This entry seeks the number of layers at which HfS2 (CdI2 type) has a band gap of 2.70 eV. A deviation of 0.01 eV is accepted. The runs use PBE0@PBE in GPAW 26.7.0. Before these calculations, all structures were relaxed with PBE+D3(BJ). The permitted settings are 1, 2, 3 and 5 layers. Runs at other settings are not possible.

Starting at 3 layers gives a value of 2.66 eV. The result is too low. A second point is needed to find the direction. At 1 layer the value is 2.80 eV. The runs at 1 layer and 3 layers lie on either side of the target. A run at 2 layers, in between, gives 2.70 eV. The tolerance is met. The search is complete after three runs.